### Finding the strain along [010] under uniaxial stress that gives Ti2I3Cl3 (Pm) a target maximum atomic spin moment

I look for the strain along [010] under uniaxial stress that gives Ti2I3Cl3 (Pm) a maximum atomic spin moment of 0.06 μB, within 0.01 μB. Method: PBE+D3(BJ), run in VASP. I have no settings other than 0, +0.75, +1.5 and +2.25 % to work with.

At 0 % the result is 0.12 μB. Since the first run sat at an extreme setting and gave too high a value, only one direction is left to search. The next run used +0.75 %. It gave 0.10 μB.

A straight line through the last two runs reaches the target at about +2.25 %. The nearest setting available is +2.25 %, which gives 0.00 μB. A linear estimate gives about +1.35 %. I take +1.5 %, the nearest setting, and get 0.04 μB. There is no setting to report. The target sits between the results for the adjacent settings +0.75 % and +1.5 %, and neither is close enough. Of the two, +1.5 % is closer (0.04 μB). On a straight line between them, 0.06 μB corresponds to about +1.25 %.